Screening of films with (10-10) faces for a set surface energy

This search looks among 11 films with (10-10) faces for a surface energy of 0.44 J/m², within 0.10 J/m², calculating one candidate at a time with PBE in Quantum ESPRESSO.

Each candidate's mean nearest-neighbour distance, known from earlier calculations, is given in the following table.

```
candidate       crystal structure    film  mean nearest-neighbour distance (Å)
TaNb2N3(10-10)              P-62m  13.4 Å                                 2.15
Nb2C(10-10)             CdI2 type   5.4 Å                                 2.13
AlN(10-10)               P6_3/mmc   8.6 Å                                 1.89
InAs(10-10)              wurtzite  11.3 Å                                 2.65
Al2InN3(10-10)              P-3m1   5.2 Å                                 1.90
TaMoN2(10-10)               P-3m1  10.0 Å                                 2.15
FeNi(10-10)                  R-3m   3.6 Å                                 2.41
CdTe(10-10)              wurtzite  12.1 Å                                 2.82
Hf2CO(10-10)                 R-3m   4.7 Å                                 2.13
Sc2InN3(10-10)              P-3m1   8.5 Å                                 2.09
HgS(10-10)                 P6_3mc  11.0 Å                                 2.51
```

The choice is guided by earlier results for films with (10-10) faces: those with a larger mean nearest-neighbour distance mostly have a lower surface energy.

The first candidate is CdTe(10-10), with a surface energy of 0.18 J/m². Too low. Next comes InAs(10-10), whose mean nearest-neighbour distance is smaller at 2.65 Å, and it gives 0.38 J/m². Here the result falls within the tolerance, identifying this crystal as the one looked for.